We want to find the thickness of a film with (110) faces at which the band gap of InP (zinc blende) reaches 1.687 eV, within 0.040 eV. We answer this with calculations using PBEsol in VASP. Only the following settings are possible for the runs: 4.2, 10.4, 16.6 and 22.9 Å.

The first run is at 22.9 Å. It gives 0.875 eV.

The search started at one end of the range, and the result was too low. That leaves only the settings on one side. I chose 16.6 Å for the next run. The result was 0.974 eV.

The direction was right, but the step was too small. A run at 10.4 Å, further along, gives 0.983 eV.

The last change was in the right direction. It was not enough, so we go on to 4.2 Å. This gives 1.693 eV.

This is within the tolerance, and the search is finished.